At which biaxial strain in the (100) plane does the density of AlIn3AsN3 (Pm) come to 6.203 g/cm³, within 0.020 g/cm³? We determine this with r2SCAN in VASP 6.6.1. The available settings are -2.4, -1.2, 0, +1.2 and +2.4 %, and no others.

A first calculation at 0 % gives 5.995 g/cm³. The value so far is too low. Since stretching a crystal usually lowers its density, the next run moves to -1.2 %, which gives 6.095 g/cm³. A straight line through the last two runs reaches the target at about -2.5 %. The nearest available setting is -2.4 %, and it gives 6.198 g/cm³. The result meets the target within the tolerance, and the search stops after three runs.